A target lattice parameter c among crystals of space group Pmm2 that contain nitrogen

Among 12 crystals of space group Pmm2 that contain nitrogen, we look for one with a lattice parameter c of 6.1609 Å, to within 0.0600 Å. Calculations use PBE+D3(BJ) in Quantum ESPRESSO, one candidate per run. The mean atomic mass of each candidate is already known and listed below:

| candidate | mean atomic mass (u) |
|---|---|
| GaB3P2N2 | 24.01 |
| InB3PN3 | 27.53 |
| AlB3N4 | 14.43 |
| AlGaIn2N4 | 47.80 |
| GaB3PN3 | 21.89 |
| AlGaP2N4 | 26.84 |
| AlP3N4 | 21.99 |
| AlB3P2N2 | 18.67 |
| AlIn3N4 | 53.43 |
| B7SbN8 | 19.34 |
| AlB3PN3 | 16.55 |
| InB3P2N2 | 29.65 |

The choice is guided by earlier results for crystals of space group Pmm2 that contain nitrogen, where a higher mean atomic mass mostly went along with a larger lattice parameter c. For GaB3PN3, the first crystal calculated, the lattice parameter c is 5.0448 Å. Because the result is too low, AlIn3N4 is calculated next. Its mean atomic mass of 53.43 u is higher, and it yields 6.1791 Å. This crystal meets the target, and the search ends after two runs.